Among 8 crystals that contain magnesium, the one with a band gap of 1.1 eV, within 0.1 eV, is sought. Candidates are calculated one after another with HSE06@PBE, using GPAW. Before these calculations, the structures had been relaxed with PBE.

For each candidate, the mean atomic mass is known in advance. The values are:

| candidate | structure | mean atomic mass (u) |
|---|---|---|
| Mg2SeS | P-4m2 | 39.9 |
| Mg3CdHg2Te6 | Pm | 112.7 |
| Mg5ZnS6 | Cmmm | 31.6 |
| MgAs2H4O8 | P-1 | 20.4 |
| MgPdO2 | Pmna | 40.7 |
| Mg3Cd3Se2S4 | P3m1 | 58.0 |
| MgZnCd2Se4 | Pc | 78.8 |
| MgO2 | Pa-3 | 18.8 |

For crystals that contain magnesium, a higher mean atomic mass has in earlier results usually been accompanied by a smaller band gap. The next candidate was selected accordingly. Starting with MgZnCd2Se4, the calculated value is 1.9 eV. Since the result is too high, Mg3CdHg2Te6 is chosen next for its higher mean atomic mass of 112.7 u. Its calculated value is 1.1 eV. As the result lies within the tolerance, the search ended with this crystal.